# Screening crystals of space group P4/mmm by their minimum direct gap

Our goal is a minimum direct gap of 2.45 eV, within 0.10 eV, and the candidates are 11 crystals of space group P4/mmm. Each is calculated separately with PW91 using PySCF. It should be kept in mind that the geometries come from a prior relaxation with PBEsol. For each candidate, the mean atomic mass is known in advance, as shown in the following table.

| candidate | mean atomic mass (u) |
|---|---|
| HfTi2Pb3O9 | 69.32 |
| Ba2ZrSnO6 | 58.06 |
| TiSnPb2O6 | 67.70 |
| Tl2SnPbI6 | 149.61 |
| Sr2ZrHfO6 | 54.09 |
| ZrHfPb2O6 | 78.01 |
| Sr2HfSnO6 | 56.84 |
| Ba2TiSnO6 | 53.72 |
| BaSn2PbO6 | 67.79 |
| ZrTi2Pb3O9 | 63.50 |
| Cs2SnPbI6 | 135.31 |

In earlier results for crystals of space group P4/mmm, a higher mean atomic mass has mostly been accompanied by a smaller minimum direct gap. We use this trend to decide which of the candidates to examine.

The search begins with Sr2HfSnO6, which yields 3.09 eV. Because the last value is too high, the next candidate should have a higher mean atomic mass. ZrHfPb2O6, at 78.01 u, is chosen and yields 2.37 eV. This crystal is therefore the one the search was looking for.